The task is to find, among 12 crystals that contain sulfur, one with a Young's modulus of 80.23 GPa, within 3.00 GPa. Candidates are calculated one after another with rVV10 in the unnamed code. The table below gives the volume per atom for each candidate, taken from earlier calculations.

| candidate | volume per atom (Å³) |
|---|---|
| HgS (P3_221) | 25.1 |
| WMoTe2S2 (Cm) | 23.0 |
| Ge4Se3S (R3m) | 24.1 |
| ZnS (P6_222) | 18.5 |
| SnTeS (P4_2mc) | 31.6 |
| ThSe2S (Pm) | 28.6 |
| Zr4Te3Se3S2 (P3m1) | 27.2 |
| NbMo3S8 (Imm2) | 18.8 |
| W3MoS8 (P-6m2) | 18.6 |
| ScGeSb3S7 (P3m1) | 23.7 |
| Ga2Se2S3 (C2/m) | 23.5 |
| SiS2 (CdI2 type) | 18.7 |

Among crystals that contain sulfur, a larger volume per atom has mostly gone with a lower Young's modulus in earlier results. This guides which candidate to try next. We start with WMoTe2S2, which gives 64.00 GPa. The value is too low. NbMo3S8, whose volume per atom is smaller at 18.8 Å³, comes next and gives 81.96 GPa. This crystal therefore meets the target of 80.23 GPa, and the search is complete.